**Search over strain along [0001] under uniaxial stress for a target mean nearest-neighbour distance of AlAg (WC type)**

The aim is a mean nearest-neighbour distance of 2.7932 Å for AlAg (WC type), within 0.0020 Å, and the strain along [0001] under uniaxial stress needed for it is determined by calculation (PBE, Quantum ESPRESSO). Calculations can be carried out only at the following settings: 0, +0.8, +1.6 and +2.4 %.

A first run was made at +2.4 %, giving 2.8272 Å. The result so far is too high. Given that stretching a crystal usually moves its atoms apart, the appropriate next setting is +0.8 %, and the value obtained with it is 2.8041 Å. According to a straight line through the last two points, the target lies at about +0.05 %. A run at the nearest setting, 0 %, yielded 2.7926 Å. As the target is reached within the tolerance, the search is stopped. Three runs were made in all.